At what biaxial strain in the (0001) plane does the density of MoN (P6_3mc) reach 9.07 g/cm³, within 0.02 g/cm³? Calculations with PET-OMAD-S in UPET answer this. The choice of settings is fixed. Calculations can be done at -2, -1, 0, +1 and +2 %, and at no other values.

We start at 0 %. The result is 9.30 g/cm³. Our value is too high. Because stretching a crystal usually lowers its density, the search moves toward +2 %. That run gives 9.07 g/cm³. Close enough. The target of 9.07 g/cm³ is reached, and the search ends after two runs.